Tuning the minimum direct gap of WMoSe2S2 (single layer) by biaxial strain in its plane

At which biaxial strain in its plane does the minimum direct gap of WMoSe2S2 (single layer) reach 1.858 eV, within 0.010 eV? We answered this with calculations using HSE06@PBE in GPAW. Before the calculations, the structures were relaxed with a different method, PBE. The available runs are restricted to 0, +0.75, +1.5 and +2.25 %, and intermediate settings were not computed.

We started at 0 %, which gives 1.990 eV. With the first run at an extreme setting giving too high a value, there was only one way to go, and +1.5 % was run next, giving 1.858 eV. This lies within the tolerance around the target of 1.858 eV, so the search ends after two runs.